Problem: for GaInSe2 (R3m), which pressure brings the volume per atom to 24.55 Å³ within 0.20 Å³? Each trial is a SevenNet-0+D3(BJ) calculation in SevenNet 0.13.0. The available settings are limited to 0, 2, 4 and 6 GPa.

Run 1, at 0 GPa, gives 27.15 Å³. So far the result is too high, and pressure lowers the volume per atom. This points to 2 GPa, which gives 25.63 Å³. A straight line through the last two runs reaches the target at about 3.4 GPa. The nearest available setting is 4 GPa, which gives 24.57 Å³. This matches 24.55 Å³ within the tolerance, which ends the search.

The following table summarizes every run described above, in order.

| pressure (GPa) | volume per atom (Å³) |
|---|---|
| 0 | 27.15 |
| 2 | 25.63 |
| 4 | 24.57 |